The task: among 15 crystals that contain gallium, find one with a Young's modulus of 45.2 GPa, give or take 0.6 GPa. Each candidate is calculated separately with PBE+D3(BJ), using the unnamed code.

From earlier calculations we already know the mean nearest-neighbour distance of every candidate:

| candidate | structure | mean nearest-neighbour distance (Å) |
|---|---|---|
| Ga2In2Te3S | R3m | 2.652 |
| AlGa2Tl3TeSe5 | Cm | 2.527 |
| AlGa3Te2Se2 | P3m1 | 2.517 |
| GaIn3S4 | Pm | 2.456 |
| GaTlS2 | P-6m2 | 2.484 |
| GaIn2Se3 | P1 | 2.529 |
| Ga3InSeS3 | P3m1 | 2.426 |
| GaS | R-3m | 2.344 |
| Ga2SbBr | Cm | 2.613 |
| GaInTeSe | Cm | 2.596 |
| AlGaTeSe | P3m1 | 2.527 |
| GaIn3Se4 | Pm | 2.586 |
| GaTe | P6_3/mmc | 2.559 |
| Ga3InSe4 | P3m1 | 2.513 |
| GaIn3TeSe3 | Cm | 2.613 |

This trend holds for crystals that contain gallium in earlier results: a larger mean nearest-neighbour distance mostly comes with a lower Young's modulus. It helps us decide which candidate to try.

Our first calculation is for GaS, and it gives a Young's modulus of 53.3 GPa. That's above the target. Next is GaIn3S4, whose mean nearest-neighbour distance is larger at 2.456 Å, and it gives 45.0 GPa. This crystal meets the target, and we have found it after two runs.